This experiment searches 15 crystals of four elements for an estimated Vickers hardness of 6.89 GPa, allowing 0.20 GPa either way. Each candidate is calculated separately with PBE, using VASP. For each candidate, the table lists the bulk modulus obtained in earlier calculations.

```
candidate    structure  bulk modulus (GPa)
AlGaIn2As4        Pmm2               54.49
Al4InAs2P3         R3m               71.16
AlGa2As2P         Imm2               68.24
Al4SbAsP2        P-42m               68.24
AlGaSbP            R3m               60.51
Al2GaAsN2         Imm2              124.34
Al2Ga2SbAs3         Pm               59.85
Al5SbAs3P          R3m               64.86
B3SbAsP           P3m1              124.17
Al2GaSb2As        Imm2               52.15
Al2Ga2Sb3As        R3m               50.04
AlBSbAs            R3m               76.57
InBSbP            P3m1               69.57
Al5GaAs5P         Pmm2               68.76
Al5GaAs3P3        Pmm2               73.81
```

For crystals of four elements, earlier results suggest that the bulk modulus and the estimated Vickers hardness mostly rise together. Candidates with a higher bulk modulus are therefore expected to have a higher estimated Vickers hardness. Candidate 1 is AlGaIn2As4, giving 4.64 GPa. The value is too low. We move to a higher bulk modulus and take InBSbP (69.57 GPa), which gives 6.82 GPa. That is within the tolerance, so this is the crystal the search was meant to find.